# Finding the strain along [110] under uniaxial stress that gives Ni (fcc) the mean nearest-neighbour distance we want

Our task is to find the strain along [110] under uniaxial stress at which Ni (fcc) has a mean nearest-neighbour distance of 2.45 Å, within 0.01 Å. We shall do this by running EAM calculations in LAMMPS. Only the following settings are available for the runs: -2.25, -1.5, -0.75 and 0 %.

We begin at 0 %, which gives 2.49 Å. With the value currently too high, we can use the fact that stretching a crystal usually moves its atoms apart. This points us to -1.5 %, which gives 2.45 Å. That falls within the tolerance, and the search is complete.